At which biaxial strain in the (001) plane does the minimum direct gap of MgAl2O4 (spinel) reach 9.08 eV, within 0.01 eV? Calculations with GLLB-SC in GPAW 26.7.0 are used to answer this. The crystal structures had been relaxed beforehand with PBEsol. Calculations are available at -1.5, -1, -0.5 and 0 % and at no other settings.

A first calculation is made at 0 % and returns 8.95 eV. Since the first run sat at a limit of the range and undershot, the remaining candidates all lie on one side. Of these, -0.5 % comes next, with a result of 9.00 eV. Drawing a straight line through the two latest points, one expects the target at roughly -1.30 %. At -1.5 %, the nearest setting available, the calculation gives 9.08 eV. This lies within the tolerance of the target, and the search ends after three runs.